Among 14 crystals of space group P4/mbm, a crystal with a mean nearest-neighbour distance of 2.231 Å, within 0.030 Å, is sought. The candidates are calculated individually with PBE in VASP 6.6.1.

The table below gives the known mean atomic mass for every candidate.

```
candidate  mean atomic mass (u)
GaTlTeSe                 120.17
Gd2MgGe2                  96.81
Zr3Ga2                    82.62
K3TiF7                    27.10
LiSc2Ga2                  47.26
SrHfO3                    62.82
Li2HCl                    12.58
Mg2Ni2Sn                  56.94
Rb3TiF7                   39.75
NbRuPb2O6                 70.44
CsPbI3                   144.16
RbAlF4                    31.41
Zr2InAu2                 138.24
Sc2Ni2Sn                  65.20
```

In earlier results for crystals of space group P4/mbm, the mean atomic mass and the mean nearest-neighbour distance mostly rise together, so that a higher mean atomic mass tends to accompany a larger mean nearest-neighbour distance. This informs the choice of candidate.

For the first candidate, Sc2Ni2Sn, the mean nearest-neighbour distance comes out as 2.630 Å.

The last value being too high, K3TiF7 follows, with a lower mean atomic mass of 27.10 u. It returns 2.212 Å.

This candidate satisfies the target within the tolerance, which completes the search after two runs.